Finding a target shear modulus among crystals of the Cu3Au type

We search 9 crystals of the Cu3Au type for a shear modulus of 19 GPa, within 2 GPa. Each candidate is calculated in turn with PET-OMat-S in UPET. The following table lists the mean nearest-neighbour distance of the candidates. All values come from earlier calculations.

```
candidate  mean nearest-neighbour distance (Å)
LaSn3                                     3.41
ScIn3                                     3.22
AgRh3                                     2.76
CuAg3                                     2.85
Co3Au                                     2.62
YGa3                                      3.04
Mg3Al                                     3.10
ScGa3                                     2.92
ScAl3                                     2.90
```

The choice follows a trend seen in earlier results for crystals of the Cu3Au type. Those with a larger mean nearest-neighbour distance mostly have a lower shear modulus.

We start with ScAl3. The calculated shear modulus is 60 GPa.

The result is too high. We turn to a larger mean nearest-neighbour distance and choose ScIn3 (3.22 Å). It yields 18 GPa.

This is the crystal that was sought.